The target is a shortest interatomic distance of 1.866 Å ± 0.009 Å for SiC (zinc blende). The isotropic strain is varied, and each setting is evaluated with PBE in the unnamed code. Runs can be carried out at -2.5, 0, +0.5, +1.5 and +2 % and at no other settings.

An initial calculation at 0 % resulted in 1.896 Å. Because stretching the lattice lengthens the bonds, a result that is too high indicates on which side the next setting lies. -2.5 % was therefore run, giving 1.849 Å. Neither -2.5 % nor 0 % gives a result within the tolerance of the target, although 1.866 Å lies between the two. No further settings are available between them. The best result is 1.849 Å, obtained with -2.5 %, and the target corresponds to about -1.60 % on a straight line between the two results.